Among 14 crystals that contain nitrogen, we look for one with a volume per atom of 9.051 Å³, to within 0.100 Å³. Calculations use revPBE in GPAW, one candidate per run.

The table below gives the known mean atomic mass of every candidate.

```
candidate  structure  mean atomic mass (u)
VN         rock salt                  32.5
ScAlGaN3        Imm2                  30.6
Zr4CN3         Pm-3m                  52.4
ScInN2          R-3m                  46.9
B2PN            P3m1                  16.7
GaAlN2          P3m1                  31.2
Al3InN4         Cmmm                  31.5
NbN        rock salt                  53.5
Al2BN3         I-4m2                  17.8
TiTaN2        P4/mmm                  64.2
ZrTaCN          P3m1                  74.5
ZrN        rock salt                  52.6
TaN          WC type                  97.5
TaVN            P3m1                  82.0
```

We choose candidates with one rule in mind: in earlier results for crystals that contain nitrogen, those with a higher mean atomic mass mostly had a larger volume per atom. First up is Al3InN4, which gives 9.797 Å³. The value is above the target. A lower mean atomic mass is therefore sought, and Al2BN3 (17.8 u) is calculated next, giving 9.151 Å³. This crystal meets the target, and the search ends after two runs.